## Search of crystals that contain aluminium for a set value of estimated Vickers hardness

Calculations with r2SCAN+D3(BJ) in GPAW 26.7.0 are used to find, among 10 crystals that contain aluminium, one whose estimated Vickers hardness is 6.4 GPa within 0.1 GPa. Candidates are taken one at a time.

For each candidate, the mean nearest-neighbour distance is already known from previous calculations and is tabulated below.

<table>
<tr><th>candidate</th><th>mean nearest-neighbour distance (Å)</th></tr>
<tr><td>AlBAs2 (R3m)</td><td>2.18</td></tr>
<tr><td>AlGaInSb3 (P3m1)</td><td>2.69</td></tr>
<tr><td>AlGaSbP (Pmm2)</td><td>2.46</td></tr>
<tr><td>AlAs (wurtzite)</td><td>2.45</td></tr>
<tr><td>AlP (wurtzite)</td><td>2.36</td></tr>
<tr><td>AlGaInAs3 (P3m1)</td><td>2.49</td></tr>
<tr><td>AlGa2As3 (I-4m2)</td><td>2.45</td></tr>
<tr><td>AlGa2Sb3 (I-4m2)</td><td>2.64</td></tr>
<tr><td>AlGa2P3 (I-4m2)</td><td>2.36</td></tr>
<tr><td>AlGaInP3 (P3m1)</td><td>2.39</td></tr>
</table>

Among crystals that contain aluminium, a larger mean nearest-neighbour distance has mostly gone with a lower estimated Vickers hardness in earlier results, and the choice of candidates is guided by this.

The first candidate is AlGaInSb3, with an estimated Vickers hardness of 4.3 GPa.

This is too low, so the next candidate has a smaller mean nearest-neighbour distance: AlGaSbP, with 2.46 Å. It gives 6.4 GPa.

The search therefore ends here, after two runs, with this crystal as the answer.